Using PBEsol in Quantum ESPRESSO, we look for the biaxial strain in the (0001) plane that brings the in-plane stress of GaBN2 (P3m1) to 4.4 GPa, within 1.0 GPa. You may choose only among -2, -1, +1 and +2 %, since no other settings can be run.

At −1 %, the first run gives a value of −5.5 GPa. We know that more stretching needs more tensile stress. With the current value too low, this points to +2 % as the next setting, which gives 9.7 GPa. Following a straight line through the last two points, the target should lie near +1.0 %. So the next run is at +1 %, the closest setting, and gives 5.0 GPa. This is within the tolerance, so the search ends after three runs.